One candidate at a time, PBEsol calculations in GPAW 26.7.0 give the work function of 11 films with (101) faces, until one reaches 3.5 eV within 0.1 eV.

The following table lists the mean nearest-neighbour distance for each candidate, taken from earlier calculations.

```
candidate	crystal structure	film	mean nearest-neighbour distance (Å)
Co2B(101)	I4/mcm	7.9 Å	2.0544
LaMn2Si2(101)	I4/mmm	7.4 Å	2.4418
LaRu2P2(101)	I4/mmm	3.8 Å	2.4181
CaCo2As2(101)	I4/mmm	11.0 Å	2.3882
SrCo2P2(101)	I4/mmm	10.6 Å	2.3377
LaMn2Ge2(101)	I4/mmm	7.5 Å	2.5050
BaMn2Sb2(101)	I4/mmm	8.4 Å	2.6680
ZrGeSb(101)	P4/nmm	13.8 Å	2.7928
Cu2GeSe4(101)	I-42m	14.3 Å	2.3274
CsK(101)	P4/mmm	11.7 Å	4.7728
Hf2Ge(101)	I4/mcm	6.2 Å	2.7313
```

Earlier results for films with (101) faces show that those with a larger mean nearest-neighbour distance mostly have a smaller work function. The search uses this to choose the next candidate.

For SrCo2P2(101), the first candidate, the result is 4.5 eV. Too high. The next candidate, Hf2Ge(101), has a larger mean nearest-neighbour distance of 2.7313 Å and gives 3.5 eV. That is within the tolerance, which ends the search with this crystal.